Worked example: a target linear thermal expansion coefficient at 300 K among crystals of space group R3

Which of these 9 crystals of space group R3 reaches a linear thermal expansion coefficient at 300 K of 7.0 ×10⁻⁶/K, within 0.5 ×10⁻⁶/K? Candidates are calculated singly with PET-OMAD-S in UPET 0.3.1.

Below, Debye temperature for each candidate, taken from earlier calculations.

```
candidate      elastic Debye temperature (K)
Mg2TiSiO6                              789.6
Co3PdSi4                               522.9
BaSr2Al3Ge3H3                          351.5
Ru4Si3Ge                               439.5
Ba2SrAl3Si3H3                          386.3
Ca3Ga3GeSn2H3                          297.1
AlGa3O6                                665.7
Ni4Si3Ge                               334.1
NaLiNb2O6                              427.6
```

Earlier results for crystals of space group R3 show that a higher Debye temperature mostly goes with a smaller linear thermal expansion coefficient at 300 K. This guides the choice.

The first candidate is Ba2SrAl3Si3H3, with a linear thermal expansion coefficient at 300 K of 14.5 ×10⁻⁶/K. Since the value is too high, AlGa3O6 follows, its Debye temperature being higher at 665.7 K. It yields 7.0 ×10⁻⁶/K. This crystal meets the tolerance and ends the search.